This workflow looks for the pressure that brings the lattice parameter c of AlIn2SbAs2 (P3m1) to 10.2854 Å, with a tolerance of 0.0100 Å. The calculations use PBEsol in VASP 6.6.1. Only the settings 0, 2, 4 and 6 GPa can be computed.

The first run, at 0 GPa, gives 10.5890 Å.

The current result is too high. Since pressure usually shortens the lattice parameters, the next setting is chosen on the side that corrects this, which is 4 GPa. It gives 10.3777 Å.

A linear estimate from the last two results places the target near 5.7 GPa. The next run is therefore at 6 GPa, the closest setting available, and it gives 10.2911 Å.

The run at 6 GPa gives 10.2911 Å, which meets the target of 10.2854 Å. The search took three runs.